The task is to find, among 12 crystals of the CdI2 type, one with a band gap of 2.418 eV to within 0.100 eV. Candidates are calculated one by one with HSE06 in VASP 6.6.1. All structures used here had first been relaxed with r2SCAN+rVV10.

The candidates and their known mean atomic masses are listed here.

| candidate | mean atomic mass (u) |
|---|---|
| Se2C | 56.65 |
| PtS2 | 86.40 |
| MoTe2 | 117.05 |
| NiO2 | 30.23 |
| WS2 | 82.65 |
| SnS2 | 60.94 |
| SiS2 | 30.74 |
| HfS2 | 80.87 |
| PtO2 | 75.69 |
| Te2C | 89.07 |
| PtTe2 | 150.09 |
| CoCl2 | 43.28 |

In earlier results for crystals of the CdI2 type, those with a higher mean atomic mass have mostly shown a smaller band gap. The search makes use of this.

The first candidate is PtTe2, with a band gap of 0.000 eV.

The result falls short of the target. The next candidate is therefore Te2C, whose mean atomic mass is lower at 89.07 u, and it yields 0.000 eV.

The value lies below the target, so NiO2, whose mean atomic mass of 30.23 u is lower, is calculated next, giving 2.368 eV.

That result is within the tolerance, and this crystal is therefore the one sought.